Search over biaxial strain in the (0001) plane for a set density in Al2Ga3InSb6 (P31m)

PBEsol calculations in VASP are used to find the biaxial strain in the (0001) plane that gives Al2Ga3InSb6 (P31m) a density of 4.974 g/cm³. A result within 0.020 g/cm³ counts as a match. Only -2.4, -1.2, 0, +1.2 and +2.4 % can be used as settings.

Starting at 0 % gives a value of 5.153 g/cm³.

The last result was too high. The choice of the next setting follows from the fact that stretching a crystal usually lowers its density. That setting is +2.4 %. It yields 4.969 g/cm³.

This lies close enough to the target of 4.974 g/cm³. The search stops after two runs.